At which strain along [100] under uniaxial stress does the mean nearest-neighbour distance of CsSnI2Br (P4/mmm) reach 3.2350 Å, within 0.0010 Å? We answer this with a series of PBEsol calculations in GPAW. Only the settings -2, -1, 0, +1 and +2 % were available for the calculations, and any answer must be drawn from them.

At 0 %, the initial run gives 3.2308 Å.

The value so far was too low. Because stretching a crystal usually moves its atoms apart, the next run used +1 %, which gave 3.2343 Å. The result falls within the tolerance, which ends the search after two runs.